Among 8 films with (0001) faces, we look for one with an ionisation energy of 5.63 eV within 0.20 eV, calculating the ionisation energy with PBE+D3(BJ) in Quantum ESPRESSO 7.5 for one candidate at a time. A relaxation with PBEsol provides the crystal structures used here. The table below collects the band gap of every candidate from earlier calculations.

```json
[
  {"candidate": "Bi(0001)", "crystal structure": "R-3m", "film": "3.9 Å", "band gap (eV)": 0.5},
  {"candidate": "In2O3(0001)", "crystal structure": "R-3c", "film": "4.8 Å", "band gap (eV)": 1.3},
  {"candidate": "C(0001)", "crystal structure": "P6_3/mmc", "film": "6.2 Å, H-capped", "band gap (eV)": 2.6},
  {"candidate": "Si3N4(0001)", "crystal structure": "P6_3/m", "film": "7.3 Å", "band gap (eV)": 2.0},
  {"candidate": "CaMg2Sb2(0001)", "crystal structure": "P-3m1", "film": "7.5 Å", "band gap (eV)": 1.5},
  {"candidate": "Al2O3(0001)", "crystal structure": "R-3c", "film": "13.0 Å", "band gap (eV)": 4.9},
  {"candidate": "SiO2(0001)", "crystal structure": "P3_121", "film": "9.1 Å", "band gap (eV)": 3.7},
  {"candidate": "GeO2(0001)", "crystal structure": "P3_221", "film": "7.6 Å", "band gap (eV)": 2.7}
]
```

Among films with (0001) faces, a larger band gap mostly goes with a higher ionisation energy, according to earlier results. The search uses this to pick the next candidate.

The search starts at Bi(0001), whose ionisation energy is 4.64 eV. This is too low, so we turn to a crystal with a larger band gap: In2O3(0001), with 1.3 eV, which gives 5.60 eV. The value lies within the tolerance, so this is the crystal in question and no further candidates need checking.